**Adjusting the share of Cl replaced by Br to bring KCl (CsCl type) to a target refractive index**

At what share of Cl replaced by Br does the refractive index of KCl (CsCl type) reach 1.66, within 0.01? To be settled by PBEsol calculations in VASP 6.6.1. The available settings are 0, 25, 50, 75 and 100 %. No runs are possible between or beyond them.

Starting at 0 % gives 1.64. A value below the target at the end of the range leaves only one direction open. The run with 25 % comes next and gives 1.66. This is close enough to 1.66, so the search ends here, after two runs.